### Biaxial strain in the (001) plane and the mean nearest-neighbour distance of BaCaF4 (P4/mmm)

At which biaxial strain in the (001) plane does the mean nearest-neighbour distance of BaCaF4 (P4/mmm) come to 2.504 Å, within 0.002 Å? I used r2SCAN calculations in VASP to find out. My runs can be set up at 0, +1, +2 and +3 % and nowhere else.

At 0 %, the first run gives 2.464 Å. So far the value is too low. Since stretching a crystal usually moves its atoms apart, I moved to +2 %, which gives 2.490 Å. A straight line through the last two runs reaches the target at about +3.1 %. The nearest setting available is +3 %, which gives 2.504 Å. The result meets the target of 2.504 Å within the tolerance, so the search ends after three runs.